# Finding the share of Si replaced by Ge that gives Si3N4 (I-43d) a chosen density

Which share of Si replaced by Ge gives Si3N4 (I-43d) a density of 3.644 g/cm³ within 0.090 g/cm³? Runs with PBE in VASP 6.6.1 answer this. The available settings are limited to 0, 16.7, 66.7, 83.3 and 100 %.

At 0 % the value is 3.412 g/cm³. With the value from the extreme setting too low, the search moves inward to 66.7 %, which gives 4.967 g/cm³. A straight line through the last two results points to about 10 %. The nearest setting, 16.7 %, gives 3.838 g/cm³. The available settings cannot reach 3.644 g/cm³ within tolerance. It falls between the results for the neighbours 0 % and 16.7 %, of which 16.7 % is nearer at 3.838 g/cm³. Linear interpolation suggests a setting of about 9 %.